At which biaxial strain in the (0001) plane does the maximum zone-centre phonon frequency without LO shift of HfSeS (P3m1) reach 299 cm⁻¹, within 1 cm⁻¹? Calculations with LDA in VASP are used to find out. The available settings are limited to 0, +0.5, +1 and +1.5 %.

Run one is at 0 % and comes out at 305 cm⁻¹.

Run one used an extreme setting, and its value was too high. That leaves settings on one side only, and +1 % comes next, giving 299 cm⁻¹. That falls within tolerance, which finishes the search in two runs.